At what strain along [001] under uniaxial stress does the transverse strain of SrRuO3 (I4/mcm) come to -0.13 % within 0.03 %? I determined this with r2SCAN calculations in VASP 6.6.1. The available runs cover -1, -0.5, +0.5 and +1 % and nothing in between.

The first run, at +1 %, gives -0.30 %. With the value too low, I used what is known from physics: a crystal that is stretched in one direction usually shrinks across it. That pointed me to +0.5 %, and the run gave -0.15 %. This result meets the target within the tolerance, and two runs were enough.